### Finding a crystal with a set band gap among crystals that contain magnesium

The task was to find, among 10 crystals that contain magnesium, one whose band gap was 3.29 eV within 0.10 eV. Candidates were calculated one at a time with MVS in VASP 6.6.1. The geometries used here came from an earlier relaxation with r2SCAN. The table gives the mean atomic mass of each candidate, known in advance.

| candidate | mean atomic mass (u) |
|---|---|
| MgSe (zinc blende) | 51.64 |
| MgCN2 (R-3m) | 16.08 |
| MgCdSe2 (P-4m2) | 73.66 |
| Mg2SeS (I-42d) | 39.91 |
| MgTe (rock salt) | 75.95 |
| Mg2TeSe (R-3m) | 63.80 |
| MgCdSe2 (I-42d) | 73.66 |
| Mg2SeS (P-4m2) | 39.91 |
| Mg2SnO4 (Imma) | 33.05 |
| MgCdTe2 (I-42d) | 97.98 |

The choice was guided by earlier results for crystals that contain magnesium: a higher mean atomic mass mostly went with a smaller band gap. The first candidate was Mg2SeS (I-42d), with a band gap of 4.23 eV. The value exceeded the target, so we moved to a higher mean atomic mass and took Mg2TeSe (63.80 u), which gave 1.53 eV. From a straight line through the two latest results, the target lay near a mean atomic mass of 48.23 u. We took MgSe, at 51.64 u, and obtained 4.03 eV. The search closed after three runs without a result. Judged by the values obtained and the rule guiding the search, the mean atomic mass sought lay between 51.64 u and 63.80 u. None of the candidates not yet computed fell within those limits. The closest value was 4.03 eV, for MgSe.